The target was a density of states near the Fermi level of 0.33 states/eV per atom, within 0.02 states/eV per atom, and the candidates were 12 films that contain silicon. I calculated them one at a time with PBEsol in VASP.

The table below lists the mean nearest-neighbour distance of each candidate, taken from earlier calculations.

```
candidate         crystal structure                     film  mean nearest-neighbour distance (Å)
Si13Sn2C5(11-20)                  –   8 Å, Sn at the surface                                2.021
TiNbSi2(010)                      –   8 Å, Nb at the surface                                2.618
ZnRu2Si(110)                 P4/mmm                    4.1 Å                                2.483
Si2GeC(11-20)                  P3m1                    3.4 Å                                1.921
TiTaSi2(100)                   Immm                    5.3 Å                                2.563
TiSi(010)                      Pnma                    5.4 Å                                2.432
Ni3PtSi4(001)                     –  11 Å, Pt at the surface                                2.279
W3Si4As2(001)                     –  12 Å, As at the surface                                2.614
NiSi2(110)                 fluorite                    9.5 Å                                2.302
Pd2SiGe(010)                 P2_1/m                    5.2 Å                                2.401
WSi2(101)                    I4/mmm                   14.8 Å                                2.567
Ta2Co3Si4(111)                    –   9 Å, Ta at the surface                                2.313
```

Earlier results for films that contain silicon showed that those with a larger mean nearest-neighbour distance mostly had a higher density of states near the Fermi level, so I used that to guide the choice.

The search began with Si13Sn2C5(11-20), for which I got 0.27 states/eV per atom.

Since the value was too low, I went for Ni3PtSi4(001), with a larger mean nearest-neighbour distance of 2.279 Å. It came out at 0.33 states/eV per atom.

That was within the tolerance of the target, so this crystal was the one I was looking for.